# Finding the share of S replaced by Te for a set lattice parameter a in Zn2SeS (P-4m2)

At which share of S replaced by Te does the lattice parameter a of Zn2SeS (P-4m2) come to 5.53 Å, within 0.02 Å? Calculations with PBE+D3 in CP2K answer this. Only the settings 0, 33.3, 66.7 and 100 % are available for this search.

Starting at 100 %, the calculation gives 5.92 Å.

The first result, from a setting at the end of the range, lies above the target. The remaining settings all lie on one side, and the search picks 33.3 % from them. This run returns 5.66 Å.

The last step moved the right way but not far enough, so the next run goes further, to 0 %. It gives 5.53 Å.

The value falls within the tolerance of the target, which ends the search.